The goal is a volume per atom of 15.30 Å³, within 0.01 Å³, for Al5Mo (P6_322), and the setting we vary is the strain along [0001] under uniaxial stress. All runs use PET-OMat-S in UPET. Only the settings -2, -1, 0, +1 and +2 % are available for runs, so the search is limited to these.

A first run at +1 % comes out at 15.44 Å³.

Our current value is too high. Physics points the way here: stretching a crystal usually gives it more volume. Following that, we moved to −1 % and obtained 15.30 Å³. With that, the result sits within the tolerance of the target, and the search closes after two runs.